# Which of the crystals of space group Fm-3m has the wanted density

Problem: which of 13 crystals of space group Fm-3m has a density of 3.981 g/cm³, to within 0.300 g/cm³? We calculate the density with PBE in ABINIT, one candidate at a time. The mean atomic mass is already known for every candidate and is listed below.

```
candidate   mean atomic mass (u)
TiSnPb2O6                   67.7
ZrSnPb2O6                   72.0
Rb2InAuBr6                  96.2
Na2ScCuF6                   26.8
NaAsF6                      26.5
Rb2SiF6                     34.8
Mg2TaAlO6                   35.3
HfSnPb2O6                   80.8
NbSnPb2O6                   72.2
Sr2GaSbO6                   46.3
BaCaZr2O6                   45.6
Li3Sb                       35.6
Os3Si                      149.7
```

Among crystals of space group Fm-3m, a higher mean atomic mass has so far mostly gone with a higher density. This guides the choice of the next candidate.

The first calculation, for Os3Si, gives 17.569 g/cm³.

That is too high, so the next candidate has a lower mean atomic mass: Na2ScCuF6, with 26.8 u. It gives 3.015 g/cm³.

Fitting a straight line to the last two results points to a mean atomic mass of about 35.0 u. The nearest candidate left is Rb2SiF6 with 34.8 u, and we find 3.234 g/cm³.

The linear estimate through the last two points is a mean atomic mass of about 62.1 u. We calculate TiSnPb2O6, whose mean atomic mass of 67.7 u is closest, and get 8.508 g/cm³.

Drawing a straight line through the last two results, we expect the target at a mean atomic mass of roughly 39.5 u. We take Li3Sb (35.6 u) and obtain 3.366 g/cm³.

With the value too low, the next choice is BaCaZr2O6, which has a higher mean atomic mass of 45.6 u and gives 5.156 g/cm³.

So the search finds nothing. Taken together, the results and the search rule say the mean atomic mass of the wanted crystal should lie between 35.6 u and 45.6 u. When we check the candidates still left, none lies in that range. For the record, the best result was 3.366 g/cm³, for Li3Sb.